For LiF (rock salt), an isotopically pure lattice thermal conductivity at 300 K of 20.2 W/(m K) is targeted, with a tolerance of 0.6 W/(m K). The pressure is varied, and each setting is calculated with PBEsol in VASP. Each calculation must use one of the settings 0, 3, 4.5 and 6 GPa. Settings outside this list are not available.

The first run, at 0 GPa, gives 14.4 W/(m K). The first run was made at an extreme setting. Its result was too low. This left only the settings on one side as candidates. The next choice was 4.5 GPa, which gave 23.1 W/(m K). The last two runs suggest, by a linear estimate, a setting of about 3.0 GPa. The closest available one is 3 GPa. It gives 20.1 W/(m K). With this result, the target of 20.2 W/(m K) is met within the tolerance. The search is complete.